### Tuning the density of Ga4Te3S (P3m1) by biaxial strain in the (0001) plane

This search finds the biaxial strain in the (0001) plane that brings the density of Ga4Te3S (P3m1) to 5.221 g/cm³, with a tolerance of 0.010 g/cm³. All runs were done with PBE+D3 in GPAW 26.7.0. For this question, the choice is limited to -3, -2, -1 and 0 %, since those are the only settings at which runs are possible.

The first run, at -1 %, gives 5.077 g/cm³. The current value is too low, and stretching a crystal usually lowers its density. This points to -2 % as the next setting. The run gives 5.149 g/cm³. From a linear estimate through the last two points, the target should be reached at roughly -3.0 %. Running at the nearest setting, -3 %, gives 5.224 g/cm³. That meets the target: at -3 % the value is 5.224 g/cm³.

The table below lists all runs described above, in the order in which they were made.

```
strain (%)  density (g/cm³)
-1                    5.077
-2                    5.149
-3                    5.224
```